### Finding a target maximum gap near the Fermi level among vanadium-doped crystals that contain sulfur

Here is how I searched the 8 vanadium-doped crystals that contain sulfur for one with a maximum gap near the Fermi level of 0.57 eV, to within 0.01 eV. Each maximum gap near the Fermi level was calculated separately with PBE+D3(BJ) in VASP. Earlier calculations give the distance to the site's neighbours for every candidate, and I have collected these in the following table.

```
candidate	crystal structure	defect	mean distance to neighbours (Å)
Mo2SeS3	R3m	V-doped, cell of 24 atoms	2.3519
W2Se3S	P3m1	V-doped, cell of 24 atoms	2.4255
WMoS4	R3m	V-doped, cell of 24 atoms	2.3439
HfS3	P2_1/m	V-doped, +1.5% biaxial strain in the (001) plane, cell of 32 atoms	2.5138
WSeS	P-6m2	V-doped, cell of 24 atoms	2.3688
WMo2S6	Cm	V-doped, cell of 27 atoms	2.3473
W4Se7S	P3m1	V-doped, cell of 36 atoms	2.4280
WS2	P6_3/mmc	V-doped, cell of 24 atoms	2.3514
```

Since earlier results for vanadium-doped crystals that contain sulfur show that a larger distance to the site's neighbours mostly comes with a smaller maximum gap near the Fermi level, I let this guide the choice.

I started with V-doped Mo2SeS3, whose maximum gap near the Fermi level came out at 0.50 eV. To bring the value up, the next candidate needed a smaller distance to the site's neighbours, so I took V-doped WMoS4 (2.3439 Å), which gave 0.72 eV. To bring the value down, the next candidate needed a larger distance to the site's neighbours, so I took V-doped WS2 (2.3514 Å), which gave 0.72 eV. After three runs, the search has come up empty. Going by the results so far and the rule we used to pick candidates, the crystal we want should have a distance to the site's neighbours between 2.3514 Å and 2.3519 Å, but none of the untried candidates falls in that range. The closest we got was V-doped Mo2SeS3's, at 0.50 eV.